Among 8 crystals of space group P3_221, one with a band gap of 1.79 eV (tolerance 0.07 eV) is sought. Candidates are calculated one by one using HSE06 in VASP. The crystal structures were relaxed with r2SCAN beforehand. The mean atomic mass is already known for all candidates and is listed as follows.

| candidate | mean atomic mass (u) |
|---|---|
| Se | 78.97 |
| TiO2 | 26.62 |
| S | 32.06 |
| SiSe2 | 62.01 |
| SnO2 | 50.24 |
| HgTe | 164.09 |
| HgSe | 139.78 |
| HgS | 116.33 |

For crystals of space group P3_221, earlier results link a higher mean atomic mass to a mostly smaller band gap. The next candidate is chosen on that basis.

1. Run 1: S, 3.27 eV.
2. The value exceeds the target. Next is Se, which has a higher mean atomic mass (78.97 u). Result: 1.81 eV.

This is the crystal that was looked for, and the search ends.